### How the biaxial strain in the (11-20) plane can be chosen to give LiO (P6_3/mmc) a set minimum direct gap

The question for LiO (P6_3/mmc) is this: at which biaxial strain in the (11-20) plane does its minimum direct gap come to 2.162 eV, within 0.009 eV? Calculations with WC in PySCF will tell us. The geometries entering these calculations come from a prior relaxation with r2SCAN. In answering this, we are restricted to the settings at which a run can be made, namely -1, 0, +1 and +2 %.

Our first run is made at +1 % and returns 2.089 eV. This is too low, and a single run does not tell us which way to move, so we make a second run at +2 %. It gives 2.032 eV.

A linear estimate from the last two runs places the target near −0.3 %. The nearest setting we can use is 0 %, and there the calculation gives 2.156 eV. This meets the target of 2.162 eV within the tolerance, which brings the search to an end.